### Tuning the band gap of LiNbO2 (P6_3/mmc) by biaxial strain in the (0001) plane

This search varies the biaxial strain in the (0001) plane for LiNbO2 (P6_3/mmc). The target is a band gap of 1.58 eV, give or take 0.01 eV. The calculations use WC in SIESTA. The runs are limited to -0.5, 0, +0.5 and +1 %.

The search begins with a run at 0 %, which gives 1.64 eV. This lies above the target. A second run at −0.5 % should show which way to go. It yields 1.68 eV. The last step went the wrong way. The next run is at +1 %, on the other side. It gives 1.58 eV. The result lies within the tolerance. No further runs are needed.